Search over 8 crystals of space group R3c for a degree of spin polarisation near the Fermi level of 47 %, to within 2 %. Calculations: PBEsol in SIESTA, one crystal at a time. The mean atomic mass of each candidate is already known:

| candidate | mean atomic mass (u) |
|---|---|
| BiFeO3 | 62.6 |
| FeSbO3 | 45.1 |
| VFeO3 | 31.0 |
| TiAlO3 | 24.6 |
| VCrO3 | 30.2 |
| TiFeO3 | 30.3 |
| FeRuO3 | 41.0 |
| VInO3 | 42.8 |

For crystals of space group R3c, a higher mean atomic mass has mostly gone with a lower degree of spin polarisation near the Fermi level in earlier results. This guides the choice here.

1. First candidate: VCrO3, degree of spin polarisation near the Fermi level 100 %.
2. Too high, so next a crystal with a higher mean atomic mass: FeSbO3 (mean atomic mass 45.1 u), which gives 46 %.

This crystal meets the target of 47 %. Search ended after two runs.